# Sn4TeSeS2 (Pm): solving for the biaxial strain in the (001) plane that yields a given volume per atom

This search looks for the biaxial strain in the (001) plane that brings the volume per atom of Sn4TeSeS2 (Pm) to 27.19 Å³ within 0.03 Å³, using VASP with rev-vdW-DF2. The settings available for a run are -1.5, -1, -0.5 and 0 %, and nothing in between.

Our first setting is -0.5 %, which gives 27.41 Å³. The current result is too high. It is known that stretching a crystal usually gives it more volume, so the search continues with -1.5 %. This gives 26.98 Å³. The last two results, joined by a straight line, point to about -1.01 %. Running at the nearest available setting, -1 %, gives 27.19 Å³. Since the value is within the tolerance, the workflow stops at this point.